### Which biaxial strain in the (0001) plane gives NiPdO2 (R-3m) the wanted mean nearest-neighbour distance

Question: which biaxial strain in the (0001) plane brings the mean nearest-neighbour distance of NiPdO2 (R-3m) to 1.937 Å, within 0.001 Å? Method: HSE06 in the unnamed code. Only -1, -0.5, 0, +0.5 and +1 % can be used as settings.

Starting at 0 % gives a value of 1.935 Å. The value so far is too low. It is known that stretching a crystal usually moves its atoms apart. The next setting is therefore +1 %. It gives 1.940 Å.

A linear estimate from the last two runs puts the target near +0.40 %. The run is made at +0.5 %, the closest available setting. The result is 1.937 Å. The result meets the target within the tolerance. No further runs are needed.

The following table collects the runs discussed above, from first to last.

| strain (%) | mean nearest-neighbour distance (Å) |
|---|---|
| 0 | 1.935 |
| 1 | 1.940 |
| 0.5 | 1.937 |